**Maximum zone-centre phonon frequency without LO shift of CdPbAs2 (P-4m2) as a function of pressure**

We want the pressure that brings the maximum zone-centre phonon frequency without LO shift of CdPbAs2 (P-4m2) to 211 cm⁻¹. A deviation of up to 2 cm⁻¹ is accepted. The runs use PBE, in GPAW. Only a fixed set of settings is allowed: 0, 2, 4 and 8 GPa.

We start at 8 GPa. The result is 234 cm⁻¹. Starting at an extreme setting gave a value that was too high. Only one direction is now open. The next run uses 2 GPa and returns 200 cm⁻¹. A linear estimate from the last two points puts the target near 3.9 GPa. We run at 4 GPa, the closest setting on offer, and get 212 cm⁻¹. That is close enough to 211 cm⁻¹. The search stops after three runs.